## A survey of crystals of space group Pm for a chosen mean nearest-neighbour distance

Our goal is a mean nearest-neighbour distance of 2.4123 Å, within 0.0100 Å, and the candidates are 14 crystals of space group Pm. Each is calculated separately with PBE+D3(BJ) using GPAW 26.7.0. We already have the mean atomic mass for all candidates, and it is listed below.

```
candidate,mean atomic mass (u)
ReMoSe2S2,84
WMoAs2I2,114
NbW3SeS7,79
TaPtSeS3,92
Zr2I3Br3,100
ReWS4,83
Mo4SeS7,57
ZrTiTe2Se2,92
ZrTiSe2S2,60
Ta2Se3S,105
VW3Te6Se2,127
PdPtTe2SeS,111
AlInSeS,63
W3MoSe3S5,87
```

The choice of candidates is guided by what earlier results show for crystals of space group Pm, namely that those with a higher mean atomic mass mostly have a larger mean nearest-neighbour distance.

The search begins with ZrTiSe2S2, which yields 2.4941 Å.

Being above the target, the result points toward a lower mean atomic mass, so we calculate Mo4SeS7 (57 u) and find 2.4087 Å.

This crystal is therefore the one the search was looking for.